The aim is to find, among 11 crystals that contain phosphorus, one with a minimum direct gap of 0.76 eV, to within 0.10 eV. Candidates are calculated one after another with PBEsol, using VASP 6.6.1.

The volume per atom of each candidate is known from earlier calculations:

```
candidate     structure  volume per atom (Å³)
B4P3N             P-43m                10.028
RbCdP            P4/nmm                26.726
Al3SbP2            Imm2                23.040
In3AsP2            Imm2                26.294
Ca2MgP2H4O10        P-1                 9.682
BiPO4              Cmcm                13.300
Al4Ga3As2P5         R3m                21.017
LaPS4               I-4                20.523
Na2CuP             Cmcm                19.241
Na2Mg2SbP          P4mm                24.042
GaIn2P3            P3m1                23.608
```

The choice is guided by a trend seen earlier for crystals that contain phosphorus. Those with a larger volume per atom mostly show a smaller minimum direct gap.

First calculated: RbCdP, giving 0.57 eV.

That is below the target, so the next candidate has a smaller volume per atom: In3AsP2, at 26.294 Å³. It gives 0.21 eV.

The calculation for In3AsP2 moved away from the target. The volume per atom does not decide everything, and the search continues from here. Since the value lies below the target, we take Na2Mg2SbP, whose volume per atom is smaller at 24.042 Å³. Its result is 0.82 eV.

The result is within the tolerance. This is the crystal we were searching for.